Finding the biaxial strain in the (0001) plane at which Mg2ZnCd4S7 (R-3m) reaches a target mean nearest-neighbour distance

Using PBE in the unnamed plane-wave code, we searched for the biaxial strain in the (0001) plane at which the mean nearest-neighbour distance of Mg2ZnCd4S7 (R-3m) equalled 2.642 Å within 0.002 Å. Calculations were limited to the settings -2, -1, 0, +1 and +2 %.

At 0 %, the first calculation gave 2.665 Å.

At this stage the value was too high. It is known that stretching a crystal usually moves its atoms apart. The search therefore continued with -2 %, and the result was 2.642 Å. This was within the tolerance of the target, and the search ended after two runs.